This part of the data set records a search for the strain along [010] under uniaxial stress that brings the mean nearest-neighbour distance of Mg2Cu (Fddd) to 2.6725 Å, to within 0.0020 Å, using calculations with PET-OMat-S in UPET. Calculations in this data set can be run only at -2, -1, 0, +1 and +2 %, and no intermediate settings are available.

Starting at +1 %, the value obtained is 2.6913 Å.

The result up to here was too high. Given that stretching a crystal usually moves its atoms apart, the appropriate next setting was -1 %, and it gave 2.6719 Å. The result falls within the tolerance around the target 2.6725 Å, which ended the search after two runs.